The goal is a lattice parameter c of 11.324 Å, within 0.009 Å, for GeSb2Se4 (I-4m2). The setting to adjust is the pressure, and each run uses PBE in VASP 6.6.1. Runs can only be set up at the following settings: 0, 0.5, 1 and 1.5 GPa.

The search begins at 1 GPa, which gives 11.259 Å. So far the result is too low, and it is known that pressure usually shortens the lattice parameters. The search therefore continues with 0.5 GPa and obtains 11.300 Å. Drawing a straight line through the last two results gives an estimate of about 0.21 GPa. We run at 0 GPa, the nearest available setting, and get 11.344 Å. No setting meets the tolerance. The target of 11.324 Å lies between the results for 0 GPa and 0.5 GPa, two neighbouring settings, but neither is close enough. The closer one is 0 GPa, with 11.344 Å. A straight line between the two results reaches 11.324 Å at about 0.23 GPa.